# Data on ZrTiSiGe (Pmmm): strain along [001] under uniaxial stress and the resulting density

Runs with PBE in VASP 6.6.1 are used to find the strain along [001] under uniaxial stress at which ZrTiSiGe (Pmmm) has a density of 5.72 g/cm³, to within 0.01 g/cm³. Calculations are available only at the following settings: 0, +1, +2 and +3 %.

The first setting tried is +3 %, and the value there is 5.69 g/cm³. The next run uses +1 % and gives 5.75 g/cm³. This choice follows from the value so far being too low, since stretching a crystal usually lowers its density. A linear estimate from the last two runs puts the target at about +2.0 %. The closest setting available is +2 %, and it gives 5.72 g/cm³. As this falls within the tolerance, the search is complete.